Using the unnamed code with PBE, maximum gap near the Fermi level is calculated candidate by candidate to find which of 11 niobium-doped crystals that contain oxygen reaches 3.296 eV within 0.100 eV.

Earlier calculations give the change in volume per atom of each candidate, as listed below.

| candidate | crystal structure | defect | change in volume (%) |
|---|---|---|---|
| GeO2 | C2/m | Nb-doped, cell of 36 atoms | 3.636 |
| Ba2TiSnO6 | Fm-3m | Nb-doped, cell of 40 atoms | 2.477 |
| HfTiO4 | Cm | Nb-doped, cell of 48 atoms | 0.917 |
| Zr4HfO10 | I4/m | Nb-doped, cell of 60 atoms | -0.221 |
| Zr3HfO8 | Pmm2 | Nb-doped, cell of 48 atoms | -0.206 |
| ZrHfSiGeO8 | I-4 | Nb-doped, cell of 48 atoms | -0.645 |
| TiCoO3 | R-3 | Nb-doped, cell of 40 atoms | 1.188 |
| ZrHfTi2O8 | Pmm2 | Nb-doped, cell of 24 atoms | 1.612 |
| W3MoO12 | P4 | Nb-doped, cell of 32 atoms | 2.730 |
| Zr3TiO8 | I-42m | Nb-doped, cell of 48 atoms | -0.290 |
| Ba4Ti2PtO10 | Cmce | Nb-doped, cell of 34 atoms | 2.012 |

The choice of candidates relies on a trend from earlier results for niobium-doped crystals that contain oxygen: a larger change in volume per atom mostly goes with a smaller maximum gap near the Fermi level.

Starting with Nb-doped ZrHfTi2O8 yields 2.275 eV.

A smaller change in volume per atom is needed, and Nb-doped Zr3HfO8 (-0.206 %) is calculated next, returning 3.427 eV.

Next is Nb-doped HfTiO4, whose change in volume per atom of 0.917 % is larger. Its result is 3.024 eV.

The search concluded without a match. Based on the results obtained and the rule guiding the selection, the desired crystal should have a change in volume per atom between -0.206 % and 0.917 %, yet none of the remaining untried candidates falls within this range. The closest computed value, 3.427 eV, was found for Nb-doped Zr3HfO8.